We want to know at which biaxial strain in the (110) plane the volume per atom of MgZnTl2H6 (Fm-3m) reaches 12.07 Å³, within 0.02 Å³. We answer this with PBEsol calculations in VASP. Runs are available at 0, +0.8, +1.6 and +2.4 % and at no other settings.

Starting at 0 %, we get a result of 11.92 Å³.
The value obtained so far is too low. Since stretching a crystal usually gives it more volume, the next run uses +0.8 %, which gives 12.06 Å³.
With this result inside the tolerance, we stop after two runs.